**The shear modulus of crystals that contain manganese: locating a target value**

Calculations with MACE-MPA-0 in MACE 0.3.16 are used to search 10 crystals that contain manganese for one with a shear modulus of 28.30 GPa, within 3.00 GPa. Only one candidate is calculated at a time.

The table below lists the volume per atom of the candidates, taken from earlier calculations.

| candidate | structure | volume per atom (Å³) |
|---|---|---|
| NaLi5MnCl8 | Immm | 19.681 |
| MnFeCo | Fmm2 | 11.187 |
| MnSnPN | P3m1 | 16.782 |
| V2MnCo | P4/mmm | 11.982 |
| MnFe2Co2Ni | P4/mmm | 11.818 |
| MnPb2S3 | C2/m | 23.559 |
| MnCo3Ni3Pt | P-4m2 | 11.802 |
| Mn2In3Rh2Sb | Pm | 18.446 |
| MnFeCo6Ni6Pt2 | I-42m | 11.774 |
| MnFe2Ni7Ru2 | Pmmm | 11.810 |

For crystals that contain manganese, earlier results indicate that the shear modulus is mostly lower where the volume per atom is larger. This trend is used in choosing the next candidate. The first candidate chosen is MnCo3Ni3Pt. Its shear modulus is calculated as 101.53 GPa. Since the result exceeds the target, the next candidate should have a larger volume per atom. NaLi5MnCl8 is chosen (19.681 Å³), and 16.57 GPa is obtained. The linear estimate from the last two results is a volume per atom of about 18.593 Å³. Since Mn2In3Rh2Sb, at 18.446 Å³, is the closest candidate remaining, it is calculated next, giving 30.39 GPa. This crystal meets the target within the tolerance, and no further candidates are examined after three runs.